Lead-doped crystals that contain indium: selection of a candidate by change in volume per atom

The question addressed is which of 10 lead-doped crystals that contain indium reaches a change in volume per atom of 0.88 %, within 0.10 %. The change in volume per atom is obtained candidate by candidate from PBE calculations in Quantum ESPRESSO. The table below lists the distance to the site's neighbours of the candidates, taken from earlier calculations.

\begin{tabular}{lrrr}
\hline
candidate & crystal structure & defect & mean distance to neighbours (Å) \\
\hline
AlGa2InO6 & R3 & Pb-doped, cell of 40 atoms & 2.3305 \\
Al2GaInO6 & R3 & Pb-doped, cell of 40 atoms & 2.3337 \\
In7Au4Sn & P-43m & Pb-doped, cell of 24 atoms & 2.9798 \\
GaInCu2O4 & P-3m1 & Pb-doped, cell of 32 atoms & 2.3350 \\
Ga3InN4 & P3m1 & Pb-doped, cell of 32 atoms & 2.2344 \\
In & bcc & Pb-doped, cell of 32 atoms & 3.3600 \\
AlGaIn2P4 & P3m1 & Pb-doped, cell of 32 atoms & 2.7009 \\
Al3In2Sb5 & R3m & Pb-doped, cell of 30 atoms & 2.9680 \\
In6PN5 & Cm & Pb-doped, cell of 36 atoms & 2.3731 \\
AlGaIn2N4 & I-4 & Pb-doped, cell of 32 atoms & 2.2846 \\
\hline
\end{tabular}

For lead-doped crystals that contain indium, earlier results indicate that the change in volume per atom is mostly smaller where the distance to the site's neighbours is larger. This trend is used to choose the next candidate. The first calculation, for Pb-doped Al2GaInO6, gives 1.51 %. As the result exceeds the target, the next candidate should have a larger distance to the site's neighbours. Pb-doped In6PN5, at 2.3731 Å, is chosen and yields 1.20 %. The value is above the target. A larger distance to the site's neighbours is therefore sought, and Pb-doped AlGaIn2P4 (2.7009 Å) is calculated next, giving 2.70 %. The value obtained for Pb-doped AlGaIn2P4 runs counter to the rule of thumb and lies further from the target. Other influences besides the distance to the site's neighbours are thus at work, and the search goes on. Since the result is too high, the search moves to a larger distance to the site's neighbours. The candidate Pb-doped In, whose distance to the site's neighbours is 3.3600 Å, gives 0.89 %. For Pb-doped In the result is 0.89 %, sufficiently close to 0.88 %, and the search concludes after four runs.